**Determination of the biaxial strain in the (001) plane at which Si4Ge5Pb (I-4m2) attains a specified in-plane stress**

This record addresses the following question: at which biaxial strain in the (001) plane does the in-plane stress of Si4Ge5Pb (I-4m2) reach -2.5 GPa, within 0.2 GPa? The answer is determined by calculations with PBE in the unnamed code. Calculations are available only at the following settings: -2, -1, +1 and +2 %.

The first run, at +2 %, gives 2.2 GPa. As more stretching needs more tensile stress, and the value obtained so far was too high, the search continued with -1 %. The result was -1.2 GPa. On a straight line through the last two results, the target lies at approximately -2.1 %. At -2 %, the closest available setting, the value is -2.4 GPa. This value lies within the tolerance of the target, and the search stops after three runs.